## The pressure at which Zn2SeS (P3m1) reaches a given density

Question: at which pressure does the density of Zn2SeS (P3m1) reach 4.813 g/cm³, within 0.008 g/cm³? Calculations with Stillinger-Weber in LAMMPS 22 Jul 2025 answer it. Runs can be made only at 0, 1, 2 and 3 GPa. Settings in between cannot be run.

First run: 0 GPa, giving 4.707 g/cm³. Because pressure raises the density and the current value is too low, the next setting to try is 2 GPa. This yields 4.818 g/cm³. The result is close enough to the target 4.813 g/cm³. No further run is needed. By interpolation, the value would be exactly 4.813 g/cm³ at about 1.91 GPa.